Calculations with HSE06 in VASP 6.6.1 were used to find, among 11 crystals of four elements, one whose band gap is 2.1 eV, within 0.1 eV. One candidate was calculated at a time. Structural relaxation had been carried out beforehand with PBEsol.

The following table lists the mean atomic mass of each candidate, as already known:

| candidate | structure | mean atomic mass (u) |
|---|---|---|
| Y2GaInSe6 | P-6m2 | 84 |
| Al3Ga5Sb6As2 | Pm | 82 |
| ScAl4InN6 | Cm | 29 |
| Cd4TeSeS2 | Pm | 90 |
| HgPbTeSe | R3m | 154 |
| AlIn2Sb2P | Cm | 89 |
| La2TaNbO8 | P2 | 57 |
| Ga5InSbAs5 | P3m1 | 80 |
| Al3GaAs2P2 | P3m1 | 45 |
| HfTiSi2O8 | Imm2 | 34 |
| RbYTiO4 | I4mm | 41 |

Earlier results for crystals of four elements show that those with a higher mean atomic mass mostly have a smaller band gap, and this was used to guide the choice of candidates.

The first candidate taken was Ga5InSbAs5, and its band gap came out as 0.4 eV. To bring the result up, Al3GaAs2P2 was taken next, as its mean atomic mass of 45 u is lower. It gave 2.1 eV. The tolerance is met, so this is the crystal that was being looked for.